# Screening crystals that contain rubidium for a target minimum direct gap

The question is which of 12 crystals that contain rubidium has a minimum direct gap of 9.1 eV, within 0.2 eV. I calculate the minimum direct gap with HSE06@PBE in GPAW 26.7.0, one candidate at a time. For the structures, I rely on relaxations done with PBE before the present calculations.

The table below lists the mean atomic mass of each candidate, which is already known.

| candidate | mean atomic mass (u) |
|---|---|
| Rb6AlTlO6 (Cm) | 60 |
| RbNaHI (P4mm) | 59 |
| RbNaSe (Cmcm) | 62 |
| RbNaGeAs2 (Ima2) | 66 |
| Rb5AuSb2 (R-3m) | 108 |
| RbSrLaTeO6 (F-43m) | 54 |
| RbGaF4 (I-4m2) | 39 |
| RbIO4 (I4_1/a) | 46 |
| Cs2RbInF6 (Fm-3m) | 58 |
| CsRbHfF6 (P3m1) | 57 |
| RbCa4AsO3 (P-6m2) | 41 |
| RbSrLaMoO6 (F-43m) | 50 |

I let earlier results for crystals that contain rubidium guide the choice. In those, the minimum direct gap is mostly smaller where the mean atomic mass is higher. For Rb5AuSb2, the first candidate, the minimum direct gap comes out at 1.4 eV. Since the result lies below the target, I pick CsRbHfF6, whose mean atomic mass is lower at 57 u. It gives 9.2 eV. This lies within the tolerance, so the search ends with this crystal after two runs.